### A crystal with a chosen maximum zone-centre phonon frequency without LO shift among crystals of three elements

Among 14 crystals of three elements, one with a maximum zone-centre phonon frequency without LO shift of 699.4 cm⁻¹ is sought. The tolerance is 20.0 cm⁻¹. Candidates are calculated one after the other with SOGGA in VASP 6.6.1.

Each candidate already has a calculated volume per atom. The values are as follows.

```
candidate         structure  volume per atom (Å³)
LaScO3                P-6m2                  18.2
MgTiO3                  R-3                  10.2
CdGeAs2               I-42d                  24.7
Pt2WMo               P4/mmm                  14.9
CdCoO2               P4/nmm                  11.2
SrTiO3                  R-3                  13.0
CaCuBi                 Pnma                  22.8
CaCuBi         half-Heusler                  23.5
TaAgO3     cubic perovskite                  12.3
CaCuBi               P6_3mc                  22.7
AlGaNi2             Heusler                  11.7
AlGaCo2             Heusler                  11.3
AlGaRu2             Heusler                  13.2
MgCdO2               P4/nmm                  11.4
```

Earlier results cover crystals of three elements. In them, a lower maximum zone-centre phonon frequency without LO shift usually accompanies a larger volume per atom. That trend guides which candidate comes next.

1. The search starts with TaAgO3. The result is 568.6 cm⁻¹.
2. The result is too low. Next comes MgTiO3, with a smaller volume per atom of 10.2 Å³. Its value is 702.6 cm⁻¹.

This crystal is the one sought. The search ends.